Among 9 crystals of space group Pnma, we search for one with a minimum direct gap of 4.251 eV within 0.200 eV. Candidates are computed one by one using LDA in CP2K 2026.2. Geometry relaxation had been carried out with r2SCAN before these calculations.

Known values of mean atomic mass for all candidates are given in the following table.

\begin{tabular}{lr}
\hline
candidate & mean atomic mass (u) \\
\hline
NaMgF3 & 20.9 \\
CaTiO3 & 27.2 \\
CaCO3 & 20.0 \\
TlAgSe & 130.4 \\
MgInBr3 & 75.8 \\
K2PO3F & 25.2 \\
ScGaO3 & 32.5 \\
CsClO3 & 43.3 \\
Cs2Se & 114.9 \\
\hline
\end{tabular}

Within crystals of space group Pnma, previous results link a higher mean atomic mass mostly to a smaller minimum direct gap. The next candidate is chosen with this in mind.

For CaCO3, the first candidate, the calculated minimum direct gap is 4.673 eV. Since the value is too high, CaTiO3 is tried next, having a higher mean atomic mass of 27.2 u. It yields 2.311 eV. Linear estimation from the latest pair suggests a mean atomic mass near 21.3 u, so NaMgF3 (20.9 u) is next, yielding 6.762 eV. A higher mean atomic mass is needed, and K2PO3F (25.2 u) is calculated next, returning 4.420 eV. Since this agrees with the target of 4.251 eV, the search ends with this crystal.